At which biaxial strain in its plane does the film height of ZrTiTe4 (single layer) reach 3.54 Å, within 0.01 Å? Calculations with PET-OMat-S in UPET 0.3.1 answer this. We can run at -1.2, 0, +1.2 and +2.4 % and at no other setting.

The run at +2.4 % comes first and gives 3.50 Å.

Since the first run was already at an end of the range and came out too low, all remaining settings lie on one side. +1.2 % is next and gives 3.54 Å.

That matches 3.54 Å within tolerance, so the search stops here, after two runs.